Question for this entry: at which pressure does the volume per atom of SiGe (zinc blende) come to 21.33 Å³ (within 0.02 Å³)? I answer it with PBEsol runs in GPAW 26.7.0. I can only run the calculations at 0, 0.5, 1, 1.5 and 2 GPa.

First setting tried: 2 GPa. Result: 20.96 Å³.

The current value is too low, and pressure lowers the volume per atom. That points me to 1 GPa, which came out at 21.20 Å³.

The linear estimate from the last two runs is about 0.46 GPa. I used 0.5 GPa, the closest setting, and got 21.32 Å³.

This is within tolerance, so the search ends after three runs.